At which pressure does Mo (bcc) reach a bulk modulus of 291 GPa, within 2 GPa? We answer this with PBE calculations in VASP 6.6.1. Any run has to use one of 0, 2.5, 5 and 7.5 GPa.

A first run at 0 GPa returns 261 GPa. Because the first run already sat at one end of the range and came out too low, the search can only move to one side. With 5 GPa, the result is 282 GPa. Next, a linear estimate: about 7.1 GPa. The nearest available setting is 7.5 GPa, and it gives 292 GPa. That is close enough to the target of 291 GPa, and the search stops here.